Which of 16 crystals of space group R-3 has a band gap of 5.62 eV, within 0.20 eV? To answer this, candidates are calculated one after another using mBJ in VASP. Note on method: the structures were relaxed with PBE ahead of, and independently of, the calculations reported here. The candidates, with their previously known mean atomic masses, are these:

| candidate | mean atomic mass (u) |
|---|---|
| Li16Nb2N8O | 15.7 |
| TlSbO3 | 74.8 |
| KBiO3 | 59.2 |
| CdSnO3 | 55.8 |
| ZnSiO3 | 28.3 |
| Al2O3 | 20.4 |
| KSbO3 | 41.8 |
| AgSbO3 | 55.5 |
| GePbB2O6 | 39.7 |
| TaPb2BiO6 | 90.0 |
| AlGaO3 | 28.9 |
| TaNbH2O6 | 37.2 |
| AlCoO3 | 26.8 |
| MnSnO3 | 44.3 |
| Na2Sr6BiSbO12 | 49.7 |
| ZnSnO3 | 46.4 |

In earlier work on crystals of space group R-3, those with a higher mean atomic mass were mostly found to have a smaller band gap. Candidates are picked with this in mind.

The search starts with ZnSnO3, which gives 3.02 eV. The value falls short of the target, so the next candidate should have a lower mean atomic mass. Al2O3, at 20.4 u, gives 7.49 eV. Linear estimate from the last two results: mean atomic mass about 31.3 u. Closest remaining candidate: AlGaO3, at 28.9 u. Result: 5.67 eV. This crystal is therefore the one being looked for.